We search for the pressure that brings the lattice parameter c of LiNbO3 (R-3c) to 13.491 Å ± 0.010 Å. All runs use PBEsol in Quantum ESPRESSO 7.5. The available settings are 0, 3, 6 and 9 GPa. No other settings can be run.

A first calculation at 0 GPa yields 13.649 Å. The last result is too high, and pressure usually shortens the lattice parameters. The next setting is 6 GPa. It yields 13.486 Å. This meets the target. At 6 GPa the value is 13.486 Å. The search took two runs. The exact target of 13.491 Å lies at about 5.82 GPa, by interpolation between runs.